Target: volume per atom of GaInSeS (Pm) at 25.60 Å³ ± 0.01 Å³. Variable: strain along [100] under uniaxial stress. Method SevenNet-l3i5+D3(BJ), program SevenNet 0.13.0. Runs are available only at -0.75, 0, +0.75 and +1.5 %.

Start at 0 %. Result: 25.68 Å³.
-0.75 % was chosen next because stretching a crystal usually gives it more volume and the value so far is too high. It gives 25.60 Å³.
The result is close enough to 25.60 Å³. Search ends.